At which pressure does the lattice parameter c of YbGdAl2O6 (P-3m1) reach 11.843 Å, within 0.006 Å? Calculations with MACE-MPA-0+D3(BJ) in MACE answer this. Calculations are available only at the following settings: 0, 2.5, 5 and 10 GPa.

The first run, at 0 GPa, gives 11.900 Å. The value so far is too high. Since pressure usually shortens the lattice parameters, the next setting should lie on the side this indicates, so we try 5 GPa. It gives 11.842 Å. With this, the target of 11.843 Å is met within the tolerance, and the search is complete. Interpolated between the runs, the value would equal 11.843 Å at about 4.91 GPa.